Among 13 crystals that contain fluorine, we looked for one with a density of 2.62 g/cm³, allowing 0.20 g/cm³, and evaluated the candidates one by one with r2SCAN+rVV10 in the unnamed plane-wave code. Below, each candidate is shown with its known mean atomic mass.

| candidate | mean atomic mass (u) |
|---|---|
| InOF (Fddd) | 49.94 |
| Lu2Cl3F3 (P-6m2) | 64.16 |
| YCuCl2F2 (P4mm) | 43.56 |
| CsLiCoF4 (P4/mmm) | 39.25 |
| NaMgF3 (Cmcm) | 20.86 |
| BaCoF6 (R-3m) | 38.78 |
| LiF (rock salt) | 12.97 |
| In2NiF4 (I4/mmm) | 52.05 |
| PTeH2C8F3 (P-1) | 20.91 |
| RbKAl2F8 (Cmmm) | 27.54 |
| Ta2PdP3F3 (Cm) | 68.69 |
| HfCoF6 (Fm-3m) | 43.93 |
| Sr2GeSnF8 (P4mm) | 43.21 |

In earlier results for crystals that contain fluorine, the density was mostly higher where the mean atomic mass was higher. The search uses this as a guide. We started with NaMgF3, which gives 3.22 g/cm³. The result exceeds the target, so the next choice was LiF, with its lower mean atomic mass of 12.97 u. It gives 2.75 g/cm³. This lies within the tolerance around the target of 2.62 g/cm³, so this crystal is the one sought, found after two runs.